The target is a lattice parameter c of 6.9734 Å ± 0.0300 Å for In6As5P (Cm). The required share of In replaced by Al is found from PBE runs in Quantum ESPRESSO 7.5. The accessible settings are restricted to 0, 33.3, 66.7, 83.3 and 100 %.

The run at 66.7 % returns 7.1554 Å.

This is too high, and one run does not show the direction, so a second run follows at 100 %. It gives 6.9733 Å. This is within tolerance, and the search ends.